Target: band gap of 1.07 eV ± 0.04 eV among 9 crystals that contain zinc. Candidates are calculated one by one with PBEsol in Elk 10.4.9. Structures were relaxed beforehand with LDA.

Already available for all candidates is the mean atomic mass:

| candidate | structure | mean atomic mass (u) |
|---|---|---|
| LiZnN | half-Heusler | 28.8 |
| MgZnSe2 | R3m | 61.9 |
| Zn2PdRu | Pmm2 | 84.6 |
| LiZnP | half-Heusler | 34.4 |
| LiZnN | P-43m | 28.8 |
| LiZnAs | half-Heusler | 49.1 |
| ZnAg | CsCl type | 86.6 |
| NaZn2In2 | I4/mmm | 76.7 |
| ZnGeP2 | I-42d | 50.0 |

In earlier results for crystals that contain zinc, mean atomic mass and band gap mostly move in opposite directions: a higher mean atomic mass goes with a smaller band gap. The next candidate is chosen on that basis. First candidate: ZnAg, band gap 0.00 eV. Too low, so a crystal with a lower mean atomic mass is next: LiZnAs (mean atomic mass 49.1 u). It gives 0.85 eV. From the last two results on a straight line, the target lies at about 39.4 u in mean atomic mass. The run on LiZnP (34.4 u) gives 1.09 eV. This crystal meets the target within the tolerance. The search stops here.